We looked for the biaxial strain in the (001) plane at which the minimum direct gap of SnSiO4 (Cmmm) comes to 1.67 eV, allowing a tolerance of 0.02 eV. Each run used PBE in VASP 6.6.1. Calculations are available only at the following settings: -1.5, -0.75, 0, +0.75 and +1.5 %.

The search begins at 0 %, which gives 1.79 eV. That is too high, and one run alone does not show which way to move, so a second run was made at -1.5 %. It gives 2.02 eV. A straight-line estimate through the last two runs lands at about +0.78 %. Since +0.75 % is the nearest available setting, that was run next, giving 1.68 eV. That is close enough to the target of 1.67 eV, and the search ends.